We want to find, among 12 elemental crystals, a crystal whose entropy at 298 K is 33.2 J/(K·mol of atoms), allowing 0.9 J/(K·mol of atoms). The entropy at 298 K is calculated for one candidate after another with r2SCAN in VASP. The following table lists the volume per atom for each candidate, taken from earlier calculations.

```
candidate      volume per atom (Å³)
Rh (fcc)                      13.76
Mn (fcc)                      10.40
Sn (Cmcm)                     38.11
Ru (fcc)                      13.60
Te (P3_121)                   36.11
Sc (hcp)                      24.96
Os (hcp)                      14.04
Ru (hcp)                      13.49
Au (fcc)                      17.56
Ge (P4_32_12)                 20.96
V (bcc)                       13.31
Mo (bcc)                      15.68
```

We are guided by earlier results for elemental crystals, in which those with a larger volume per atom mostly show a higher entropy at 298 K.

The first candidate is Mn, and its entropy at 298 K comes out as 29.1 J/(K·mol of atoms). We are below the target, so we move to a larger volume per atom and take Mo (15.68 Å³). The result is 28.5 J/(K·mol of atoms). The result for Mo moved away from the target, against the rule of thumb, so the volume per atom is not all that counts. We continue with the search. Since the value is too low, we pick a candidate with a larger volume per atom. That is Ge, at 20.96 Å³, which yields 32.9 J/(K·mol of atoms). The search is complete after three runs, since this crystal meets the requirement.